# The biaxial strain in the (100) plane at which MgSiO3 (Cm) reaches a set minimum direct gap

Runs with PBEsol in VASP 6.6.1 are used to find the biaxial strain in the (100) plane at which MgSiO3 (Cm) reaches a minimum direct gap of 1.66 eV. A deviation of up to 0.02 eV is accepted. Calculations are available only at -1.5, -0.75, 0, +0.75 and +1.5 %.

The starting point is 0 %. There the value is 1.59 eV. This value is too low. One run does not show which way to go. A second run is therefore made at -1.5 %. It gives 1.41 eV. A linear estimate gives about +0.58 %. The run is made at +0.75 %, as close as the settings allow. The result is 1.67 eV. This value is close enough to the target. The search is complete.